I go through 13 crystals of four elements one by one, calculating the maximum zone-centre phonon frequency without LO shift with MACE-MPA-0+D3(BJ) in MACE, until one is within 30.00 cm⁻¹ of 1258.60 cm⁻¹. The mean nearest-neighbour distance of every candidate is known from earlier calculations. I list them here.

| candidate | mean nearest-neighbour distance (Å) |
|---|---|
| Na2NbNO6 (R32) | 1.6911 |
| Sr2HfTiO6 (I4/m) | 2.1108 |
| LaScSi2O7 (C2) | 1.7408 |
| ZnCd2SnO4 (Pm) | 2.0695 |
| ZnHg2Te2S (P3m1) | 2.6546 |
| Mg2ZnCdO4 (R3m) | 2.1548 |
| NaHf2BiO6 (P4mm) | 2.1087 |
| Ti2BrN2Cl (Pmm2) | 2.1727 |
| ZrHfPb2O6 (P4/mmm) | 2.2437 |
| In5Sb2AsP2 (R3m) | 2.6307 |
| Ca2ScBiO6 (R-3) | 2.1463 |
| MgCdSn2O4 (Pm) | 2.0903 |
| KScTi2O6 (P4/mmm) | 2.0604 |

For crystals of four elements, earlier results suggest that the maximum zone-centre phonon frequency without LO shift is mostly lower where the mean nearest-neighbour distance is larger. I pick candidates on that basis.

I begin with KScTi2O6 and get 879.84 cm⁻¹. That is below the target. I move to a smaller mean nearest-neighbour distance and take Na2NbNO6 (1.6911 Å), which gives 1256.75 cm⁻¹. That is the one. I stop here.